At what biaxial strain in the (110) plane does the mean nearest-neighbour distance of LaPd3Se4 (Pm-3n) reach 2.5944 Å, within 0.0009 Å? To be settled by PBE calculations in Quantum ESPRESSO 7.5. Possible settings for the runs: -1.5, -0.75, 0, +0.75 and +1.5 % only.

Began at 0 % and got 2.5898 Å.

As the value is too low and stretching a crystal usually moves its atoms apart, the search moves to +0.75 %. This gives 2.5918 Å.

From a linear estimate the target lies at about +1.72 %. The run at +1.5 %, as near as is available, gives 2.5941 Å.

This is close enough to 2.5944 Å, so the search ends here, after three runs.